Among 11 crystals of three elements, I look for one with a minimum direct gap of 1.26 eV, within 0.08 eV, calculating one candidate at a time with optB86b-vdW in VASP 6.6.1. For the structures, I rely on relaxations done with r2SCAN+D3(BJ) before the present calculations.

For each candidate, the mean atomic mass is already known. The table gives it.

```
candidate         mean atomic mass (u)
InSbS (C2/m)                     89.55
SnBr2F2 (Cmmm)                   63.30
GaInTe2 (P6_3mc)                109.94
BiBrO (P4/nmm)                  101.63
WSeS (P-6m2)                     98.29
Mo3TeSe5 (Cm)                    90.03
WMo3S8 (Pmm2)                    60.68
W2SeS3 (P-3m1)                   90.47
AlClO (Pmmn)                     26.14
BiSbTe3 (R3m)                   142.71
InBi3S6 (R3m)                    93.41
```

For crystals of three elements, earlier results show the minimum direct gap mostly falling as the mean atomic mass rises. I use this to pick the next candidate.

First comes WMo3S8. Its minimum direct gap is 1.53 eV. Since the result lies above the target, I pick SnBr2F2, whose mean atomic mass is higher at 63.30 u. It gives 1.40 eV. Too high, so I move to a higher mean atomic mass. InSbS has 89.55 u and comes out at 1.21 eV. It falls within the tolerance, so this crystal is the one, found after three runs.